Which of the crystals that contain phosphorus has the mean nearest-neighbour distance we want

We search 10 crystals that contain phosphorus for a mean nearest-neighbour distance of 2.42 Å, within 0.02 Å, calculating one candidate at a time with PBEsol in VASP.

For each candidate, the mean atomic mass is already known. Here it is:

| candidate | structure | mean atomic mass (u) |
|---|---|---|
| Zr2AuPO6 | P4/mmm | 50.64 |
| Al2B2SbP3 | Cm | 36.28 |
| Cu3SbP | Pmm2 | 68.67 |
| Al3In3P2N4 | Cm | 45.28 |
| KNiPS4 | P4_2/mnm | 36.71 |
| LaIrP | I4_1md | 120.70 |
| Cd3BiP | Pmm2 | 115.44 |
| Al5InP6 | P3m1 | 36.30 |
| TaWMoP3 | Cm | 92.28 |
| Ru3OsP8 | C2/m | 61.77 |

Among crystals that contain phosphorus, a higher mean atomic mass mostly goes with a larger mean nearest-neighbour distance, judging by earlier results. That guides our choice here.

We start with Cd3BiP, and its mean nearest-neighbour distance comes out at 2.72 Å.

The result is above the target, so we go for a lower mean atomic mass. With Cu3SbP, at 68.67 u, we get 2.37 Å.

That lands too low. We choose TaWMoP3, which has a higher mean atomic mass of 92.28 u, and get 2.45 Å.

So here is where the search ends. The results so far and the rule we follow put the mean atomic mass we want between 68.67 u and 92.28 u, but none of the untried candidates falls in that window. The closest we get is TaWMoP3's, at 2.45 Å.